For ZnCdSn2O6 (R3), the shear strain between [11-20] and [0001] is varied until the mean nearest-neighbour distance comes to 2.079 Å within 0.001 Å. Runs use MACE 0.3.16 with MACE-MPA-0. Calculations can be run at 0, +1.5, +3 and +4.5 % and at no other settings.

Run 1 at 0 %: 2.088 Å. The first run was made at an end of the range, and its value exceeds the target. This leaves settings on one side only, and +1.5 %, run next, gives 2.086 Å.

Continuing in the same direction to +4.5 % gives 2.079 Å. That is close enough to 2.079 Å, and no further runs are made.

The complete list of runs, in chronological order, is as follows.

```
strain (%)  mean nearest-neighbour distance (Å)
0                                         2.088
1.5                                       2.086
4.5                                       2.079
```